This entry documents a search among 15 crystals of space group Cm that contain nitrogen for a mean nearest-neighbour distance of 2.1219 Å (tolerance 0.0100 Å), evaluating candidates individually with PET-OMat-S in UPET.

The following table gives the known mean atomic mass for all candidates.

```
candidate    mean atomic mass (u)
Ti2Nb3MoN6                   46.2
Ta5WC2N4                     97.4
Nb4VC2N3                     48.9
CrW2N3                       76.9
Al5InAs2N4                   38.0
NbW2CN2                      83.4
Al4Ga4PN7                    32.2
Hf2CN                        95.7
YAl3In2N6                    40.3
Ta2W4CN5                     98.3
ScAl2GaN4                    28.1
GaIn2BN4                     45.8
AlIn2N3                      49.8
AlGaIn2AsN3                  55.4
Y2Sc2AlN5                    36.5
```

For crystals of space group Cm that contain nitrogen, earlier results indicate that mean atomic mass and mean nearest-neighbour distance mostly rise together. Candidates with a higher mean atomic mass are therefore expected to have a larger mean nearest-neighbour distance.

The search starts with YAl3In2N6, which gives 1.9751 Å. Since the result is below target, CrW2N3 is chosen for its higher mean atomic mass of 76.9 u. It gives 2.1193 Å. This crystal is the one that was sought, and the search ends here.